Which of 13 crystals of space group I-42m has a minimum direct gap of 5.1 eV, within 0.1 eV? Calculations with r2SCAN+rVV10 in the unnamed plane-wave code are run for one candidate at a time. The volume per atom of every candidate is known from earlier calculations. The following table collects these values.

| candidate | volume per atom (Å³) |
|---|---|
| KTi2BiO6 | 11.66 |
| KLaTi2O6 | 11.78 |
| ZnBe3O4 | 7.88 |
| TiTa2SnO8 | 11.35 |
| Ca2AlAgTe4 | 36.62 |
| KZr2BiO6 | 13.63 |
| LaGa2BiO6 | 11.53 |
| Ga4SbAsP2 | 22.59 |
| Be3HgO4 | 8.91 |
| KPb2BiO6 | 14.54 |
| Zn4TeSe2S | 22.90 |
| LaLuGa2O6 | 11.11 |
| Ag2WSe4 | 26.60 |

Earlier work on crystals of space group I-42m links the volume per atom to the minimum direct gap inversely. Where the volume per atom is larger, the minimum direct gap mostly falls. This guides the selection.

The search starts with Zn4TeSe2S, which gives 1.9 eV. The result is below the target. Moving to a smaller volume per atom leads to ZnBe3O4, whose volume per atom is 7.88 Å³. The calculation gives 5.1 eV. This is the crystal that was looked for. No further candidate needs to be examined.